### Finding the right formation energy among crystals that contain zirconium

We have 12 crystals that contain zirconium to choose from. We want one with a formation energy of -1.107 eV/atom, give or take 0.100 eV/atom. Each candidate is calculated in turn with PBE in the unnamed plane-wave code. First, the mean nearest-neighbour distance of every candidate. Earlier calculations give these values:

| candidate | mean nearest-neighbour distance (Å) |
|---|---|
| ZrPd6Si3Ge3 (P-6m2) | 2.5324 |
| ZrSn3O8 (I-42m) | 2.0368 |
| BaSrZr2O6 (Cmmm) | 2.2379 |
| ZrTiSe4 (Pmmn) | 2.5575 |
| Zr2Cd (I4/mmm) | 3.0918 |
| Zr2NbMo3N6 (P3m1) | 2.1790 |
| ZrSn2N4 (Pm) | 2.0583 |
| ZrSiN2O (P2_1) | 1.7559 |
| Zr2WMoSi4Ge4 (Pmc2_1) | 2.7444 |
| Sr2ZrTiO6 (Fm-3m) | 2.1590 |
| ZrW3O8 (P2/m) | 1.9923 |
| Zr3TiO8 (I-42m) | 1.9885 |

To choose, we use what earlier results show for crystals that contain zirconium. Those with a larger mean nearest-neighbour distance mostly have a higher formation energy as well.

The first candidate is ZrSn3O8. Its formation energy comes out as -1.945 eV/atom. We are below the target. So we look for a larger mean nearest-neighbour distance. BaSrZr2O6, at 2.2379 Å, gives -3.267 eV/atom. This is further from the target than before, even though BaSrZr2O6 was chosen by the rule of thumb. Clearly the mean nearest-neighbour distance is not the only thing that matters. We keep going. We are below the target. So we look for a larger mean nearest-neighbour distance. Zr2WMoSi4Ge4, at 2.7444 Å, gives -0.243 eV/atom. The linear estimate from the last two results is a mean nearest-neighbour distance of about 2.5997 Å. ZrTiSe4, at 2.5575 Å, is the nearest one left. Its result is -1.106 eV/atom. So the search ends here, after four runs. This is the crystal we wanted.